### Target strain normal to the plane of Pd2As (Cmc2_1) and the corresponding biaxial strain in the (001) plane

At what biaxial strain in the (001) plane does Pd2As (Cmc2_1) have a strain normal to the plane of -0.693 %, within 0.200 %? This is determined by calculation, using r2SCAN in VASP. Runs are limited to -1.5, -0.75, +0.75 and +1.5 %, and no intermediate settings are available.

We began at -1.5 %, which gives 1.561 %.

The value so far is too high. Since a crystal that is stretched in a plane usually gets thinner across it, the next setting is +0.75 %, on the side this indicates. It gives -0.746 %.

That lies within tolerance, and no further runs are needed.